We next determine the biaxial strain in the (001) plane that gives KLaTi2O6 (Amm2) a strain normal to the plane of -1.046 %, within 0.100 %, through a series of MACE-MPA-0 calculations in MACE 0.3.16. Runs are available at -1.5, -0.75, +0.75 and +1.5 % and at no other settings.

Our first calculation was done at -1.5 %. It yields 1.337 %.
The value so far is too high. Since a crystal that is stretched in a plane usually gets thinner across it, the next run moved to -0.75 %, which gave 0.597 %.
A straight line through the last two runs reaches the target at about +0.92 %. The nearest available setting is +0.75 %, which gives -0.492 %.
From a straight line through the last pair of results, the target should be reached near +1.51 %. The nearest setting available to us is +1.5 %, and it yields -0.984 %.
At +1.5 % we obtain -0.984 %, close enough to -1.046 %, and the search ends after four runs.